To identify the strain along the line at right angles to a shortest lattice vector under uniaxial stress giving an ionisation energy of 5.229 eV (tolerance 0.003 eV) for SnSb2Te4 (single layer), we performed PBE0@PBE calculations in GPAW at several settings. The crystal structures had previously been relaxed with PBEsol. Runs are available at 0, +1.5, +3 and +6 % and at no other settings.

The initial setting of 0 % results in 5.077 eV. Since the first run was made at an extreme setting and the value obtained was too low, the remaining settings all lie on one side. Of these, +1.5 % is the next, and it gives 5.220 eV. As the value moved towards the target without reaching it, we went on to +3 %, where the result is 5.228 eV. This meets the target within the tolerance, and the search is therefore complete.

For completeness, the calculations are collected in the following table in chronological order.

```
strain (%)  ionisation energy (eV)
0                            5.077
1.5                          5.220
3                            5.228
```